Problem: find the biaxial strain in the (0001) plane for which the in-plane stress of Ru (hcp) is 4.5 GPa, within 0.5 GPa. Method: calculations with GFN1-xTB, carried out in tblite. Only the settings -1, -0.5, +0.5 and +1 % are available for the runs, so the answer has to be one of these.

The search begins with a run at -0.5 %, which gives -2.5 GPa. The value so far is too low. Since more stretching needs more tensile stress, the next setting to try is +0.5 %, which gives 2.3 GPa. The linear estimate from the last two runs is about +0.96 %. The closest setting we can use is +1 %, and there the result is 4.4 GPa. Since this value lies within the tolerance, no further run is needed.

For reference, all runs from this solution are collected here in the order they were carried out.

```
strain (%)  in-plane stress (GPa)
-0.5                         -2.5
0.5                           2.3
1                             4.4
```